Finding the share of As replaced by P that gives Al3AgAs2Te2 (P-4m2) the wanted mean nearest-neighbour distance

At which share of As replaced by P does the mean nearest-neighbour distance of Al3AgAs2Te2 (P-4m2) reach 2.5787 Å, within 0.0030 Å? I answer this question with PET-OMat-S calculations in UPET. The settings at which I am able to carry out runs are 0, 25, 50, 75 and 100 %.

At 50 % the calculation gives 2.5314 Å.

The value so far is too low, but I do not yet know which way to go. A second run at 25 % gives 2.5495 Å.

The direction was right and the step too small. At 0 %, further on, the value is 2.5778 Å.

That is close enough to the target of 2.5787 Å, and I stop after three runs.